### Finding the thickness of a film with (11-20) faces that gives TaN (WC type) a chosen work function

We ask at which thickness of a film with (11-20) faces the work function of TaN (WC type) reaches 4.49 eV, within 0.01 eV, and answer with PBEsol calculations in GPAW. The answer has to come from a fixed set of settings, because runs are possible only at 4.4, 5.9, 7.3 and 8.8 Å.

A first calculation at 7.3 Å gives 4.47 eV.

That is too low, and one run does not show which way to go, so we try 4.4 Å. It gives 4.22 eV.

This step takes us further from the target, so we try 8.8 Å on the opposite side. It gives 4.49 eV.

This result meets the target within the tolerance, and the search ends.

The following table gathers each of these runs in the sequence we performed them.

| thickness (Å) | work function (eV) |
|---|---|
| 7.3 | 4.47 |
| 4.4 | 4.22 |
| 8.8 | 4.49 |